For GeSb2Te2Se2 (single layer), the aim is to find the biaxial strain in its plane at which the mean nearest-neighbour distance comes to 2.893 Å within 0.001 Å. Calculations with CHGNet 0.3.0, carried out in the chgnet package, settle the matter. At our disposal are runs at the settings 0, +1.2, +2.4 and +3.6 % and at no others, and it is within this set that the answer has to be found.

The first run, at 0 %, gives 2.884 Å.

It is known that stretching a crystal usually moves its atoms apart. With the current value too low, this fixes the side on which the search must continue, and the run with +2.4 % returned 2.893 Å. The result falls within the tolerance of the target, and the search is complete after two runs.